The aim is to identify which of 12 films that contain oxygen has an electron affinity of 1.4 eV, within 0.1 eV. The electron affinity is calculated for one candidate at a time with r2SCAN in the unnamed code. The table below lists the band gap of the candidates, as determined in earlier calculations.

<table>
<tr><th>candidate</th><th>crystal structure</th><th>film</th><th>band gap (eV)</th></tr>
<tr><td>LaTaO4(110)</td><td>Cmc2_1</td><td>3.8 Å</td><td>4.79</td></tr>
<tr><td>KNa2AsO4(100)</td><td>I-42m</td><td>14.3 Å</td><td>3.90</td></tr>
<tr><td>Bi2SO2(100)</td><td>Pnnm</td><td>5.7 Å</td><td>1.50</td></tr>
<tr><td>ThHfSi2O8(100)</td><td>I-4m2</td><td>6.9 Å</td><td>4.60</td></tr>
<tr><td>AlAgO2(10-10)</td><td>P6_3/mmc</td><td>5.0 Å</td><td>1.57</td></tr>
<tr><td>Nb2O5(010)</td><td>Pmmn</td><td>12.9 Å</td><td>1.78</td></tr>
<tr><td>SnSiO4(100)</td><td>I-4</td><td>10.5 Å</td><td>3.01</td></tr>
<tr><td>TiSiO4(100)</td><td>Cmmm</td><td>9.4 Å</td><td>1.06</td></tr>
<tr><td>Al3GaO6(11-20)</td><td>R-3</td><td>9.8 Å</td><td>4.13</td></tr>
<tr><td>HfO2(100)</td><td>P4_2/nmc</td><td>3.6 Å</td><td>4.48</td></tr>
<tr><td>GaCuO2(100)</td><td>Pna2_1</td><td>10.7 Å</td><td>0.51</td></tr>
<tr><td>MoPbO4(001)</td><td>I4_1/a</td><td>9.0 Å</td><td>2.85</td></tr>
</table>

In earlier results for films that contain oxygen, the band gap and the electron affinity mostly move in opposite directions: a larger band gap goes with a smaller electron affinity. This trend is used in selecting the next candidate.

Starting with Bi2SO2(100), a value of 3.9 eV was obtained. As the last result is too high, KNa2AsO4(100), with a larger band gap (3.90 eV), was calculated next and gave 2.6 eV. Since the value was above the target, LaTaO4(110) was tried next, with a larger band gap of 4.79 eV. The result was 1.4 eV. The target of 1.4 eV is thereby met within the tolerance, and this crystal is identified as the one sought.